## Setting the mean nearest-neighbour distance of Ti3Al5 (Pmmm) by variation of biaxial strain in the (010) plane

Task: find the biaxial strain in the (010) plane at which Ti3Al5 (Pmmm) has a mean nearest-neighbour distance of 2.7766 Å (tolerance 0.0020 Å). Calculations are run with PBEsol in VASP. No settings other than 0, +1, +2 and +3 % can be run.

At +3 %, 2.7814 Å is obtained. Result so far: too high. It is known that stretching a crystal usually moves its atoms apart. Accordingly, +2 % was run next and gave 2.7766 Å. This falls within the tolerance, so no further settings were tried.